**A crystal with a chosen Debye temperature, picked from crystals that contain aluminium**

Question: which of 14 crystals that contain aluminium has a Debye temperature of 570 K, within 20 K? The Debye temperature is calculated with PET-OMAD-S+D3(BJ) in UPET 0.3.1, one candidate at a time.

From earlier calculations, the candidates have the following values of volume per atom.

```
candidate	structure	volume per atom (Å³)
Al3In2As5	Imm2	24.11
Y2Al2In3N7	R3m	11.57
Al2SbAs	P-4m2	25.10
Al2InSb2As	I-4m2	27.62
AlGa3BiAs3	Amm2	23.97
Al2In4B2Sb3As5	C2	23.92
Al5Ga3In4As6P6	P1	22.50
AlGa2As2N	I-4m2	17.90
AlInO3	R3m	10.77
Sc3AlN4	Pm-3m	10.31
Al4GaInN6	Cm	11.17
YScAl2N4	R-3m	10.22
Al4As3P	Amm2	21.64
Zn3AlGaN4	Cc	13.84
```

For crystals that contain aluminium, earlier results indicate that the Debye temperature is mostly lower where the volume per atom is larger. The search uses this to decide which candidate to try.

1. The first candidate is Al3In2As5. Its Debye temperature is 290 K.
2. The result is below the target. AlGa2As2N has a smaller volume per atom (17.90 Å³) and is tried next. It gives 367 K.
3. Below the target. A smaller volume per atom is needed, so Y2Al2In3N7 comes next, with 11.57 Å³. Its result is 561 K.

This is the crystal searched for. The search ends.